Calculations with PBEsol in VASP are used to determine the share of Zr replaced by V at which ZrC (rock salt) has a product of resistivity and mean free path of 6.9 ×10⁻¹⁶ Ω m², to within 1.0 ×10⁻¹⁶ Ω m². No settings other than 0, 33.3, 66.7 and 100 % were considered in the runs.

Starting at 0 %, the result is 31.5 ×10⁻¹⁶ Ω m². A value that is too high at the very end of the range leaves only one direction open. The search accordingly moves to 33.3 %, where the result is 12.8 ×10⁻¹⁶ Ω m². The direction was correct, though the step was not large enough. At 66.7 %, further on, the value is 10.4 ×10⁻¹⁶ Ω m². The last step went in the right direction but not far enough, so the next run goes further, to 100 %. It gives 6.3 ×10⁻¹⁶ Ω m². The value falls within the tolerance, and the search stops here, having used four runs.